Target band gap: a search over crystals that contain phosphorus

We searched 17 crystals that contain phosphorus for a band gap of 0.994 eV within 0.070 eV, calculating one candidate at a time with r2SCAN+D3(BJ) in VASP. Structures were relaxed beforehand with PBEsol.

Known values of the mean atomic mass for the candidates:

| candidate | mean atomic mass (u) |
|---|---|
| K4BeP2 (R-3m) | 32.5 |
| Ga2SbP (R3m) | 73.0 |
| K4ZnP2 (R-3m) | 40.5 |
| Al2AsP (P3m1) | 40.0 |
| Al3Ga3Sb2As2P2 (Pc) | 62.1 |
| Ga2In3As2P3 (Imm2) | 72.7 |
| AlBPN (Pmc2_1) | 20.7 |
| Cu3BiP (Pmm2) | 86.1 |
| AlInP2 (Pmc2_1) | 50.9 |
| AlInAsP (I2_12_12_1) | 61.9 |
| Al3Ga3Sb2As2P2 (Pm) | 62.1 |
| AlGaPN (Pm) | 35.4 |
| Li2PbAsP (P4mm) | 65.4 |
| Al2GaP2N (Cm) | 33.3 |
| CaZn2AsP (P2/m) | 55.3 |
| Ag2PbAsP (P4mm) | 105.8 |
| GdP (rock salt) | 94.1 |

For crystals that contain phosphorus, earlier results mostly pair a higher mean atomic mass with a smaller band gap, and this guides the search.

The search begins with GdP, at 0.000 eV. Since the value is too low, we pick Al3Ga3Sb2As2P2 (Pc) with its lower mean atomic mass (62.1 u) and obtain 0.463 eV. From a straight line through the last two points, the mean atomic mass should be near 25.4 u. We choose AlBPN, with 20.7 u, and obtain 0.982 eV. That is within tolerance. This crystal is the one looked for, and the search ends.